Which of 14 crystals of space group I-42m that contain phosphorus has a band gap of 0.584 eV, within 0.060 eV? The band gap was calculated for one candidate at a time with PBEsol in GPAW. Earlier calculations provide the volume per atom for every candidate, as given in the following table.

| candidate | volume per atom (Å³) |
|---|---|
| KAg2PS4 | 21.89 |
| NaAg2PS4 | 21.72 |
| In2CdGeP4 | 23.71 |
| In4As3P | 27.34 |
| Al3InP4 | 21.57 |
| Al4Sb3P | 26.66 |
| ZnIn2SnP4 | 23.75 |
| LiAg2PS4 | 20.66 |
| NiSi3P4 | 17.31 |
| In4SbAs2P | 28.74 |
| Al4Sb2AsP | 25.19 |
| KNa2PS4 | 24.51 |
| In4BiP3 | 27.90 |
| Al4As3P | 22.32 |

In earlier results for crystals of space group I-42m that contain phosphorus, crystals with a larger volume per atom have mostly shown a smaller band gap. This observation is used to choose among the candidates.

The search begins with In2CdGeP4, which gives 0.699 eV.

To lower the result, a candidate with a larger volume per atom is needed. KNa2PS4, at 24.51 Å³, gives 2.450 eV.

The result for KNa2PS4 does not follow the expected trend and moves away from the target. The volume per atom is therefore only a partial guide, and further candidates are considered. As the result exceeds the target, the search moves to a larger volume per atom. The next candidate, In4BiP3 (27.90 Å³), yields 0.000 eV.

Linear estimate from the last two points: target at a volume per atom of about 27.09 Å³. Closest remaining candidate: In4As3P, at 27.34 Å³. Result: 0.000 eV.

As the result falls short of the target, the search moves to a smaller volume per atom. The next candidate, Al4Sb2AsP (25.19 Å³), yields 0.621 eV.

Since the value is within the tolerance, this crystal is identified as the one sought, and no further candidates need to be examined.